We want the lattice parameter b of SiGe3 (C2/m) to come to 4.050 Å, give or take 0.002 Å, by changing the share of Ge replaced by Bi. Each run is a calculation with PBEsol in GPAW. Only the following settings are available for runs: 0, 4.17, 8.33 and 16.67 %.

A first calculation at 8.33 % yields 4.044 Å. We are below the target and do not yet know in which direction the value rises, so a second run is made at 16.67 %. It yields 4.050 Å. Since this is within the tolerance, the search is finished after two runs.